Using LDA in CP2K, we calculate the effective hole mass of 12 crystals that contain zinc one at a time until we find one at 1.35 mₑ, within 0.06 mₑ. The crystal structures were relaxed beforehand with PBEsol, a different method from the one used for these values.

We start from the minimum direct gap of each candidate, which earlier calculations provide:

```
candidate,structure,minimum direct gap (eV)
Ca2Zn3O5,R3m,1.2
Zn3Cd2Te4Se,R3m,0.5
Mg2ZnHgS4,Cm,1.2
Mg2Zn3PbTe6,P3m1,1.1
ScZnInO4,R3m,1.8
ZnSiO3,Ibam,3.6
Zn3Cd2Se2S3,R3m,1.0
Mg2Zn3HgTe6,P3m1,0.5
CaZn2As2,P-3m1,0.4
MgZn4Hg3S8,Pm,0.5
Mg4ZnCdO6,P-3m1,2.0
MgZn5Te3S3,P3m1,0.3
```

We let earlier results guide the search. For crystals that contain zinc, those with a larger minimum direct gap have mostly shown a larger effective hole mass.

The first candidate is Ca2Zn3O5, and its effective hole mass comes out as 0.96 mₑ.

The result is below the target, which points to a crystal with a larger minimum direct gap. Next is Mg4ZnCdO6 (2.0 eV), giving 1.33 mₑ.

That matches the target of 1.35 mₑ within the tolerance, and the search ends after two runs.